We looked for the strain along the line at right angles to a shortest lattice vector under uniaxial stress at which the minimum optical phonon frequency of WS2 (single layer) comes to 282.8 cm⁻¹, give or take 0.4 cm⁻¹. All runs were done with PBE in VASP. Keep in mind that results exist only at 0, +0.8, +1.6 and +3.2 %.

At 0 %, the first result is 287.1 cm⁻¹. An extreme setting was tried first. The value there is too high. Only one direction is left open. Setting +0.8 % is run next. It yields 285.2 cm⁻¹. Going by a straight line through the last two runs, the target should be at about +1.81 %. Running at the nearest setting, +1.6 %, gives 282.9 cm⁻¹. This is close enough to the target of 282.8 cm⁻¹, and the search ends after three runs.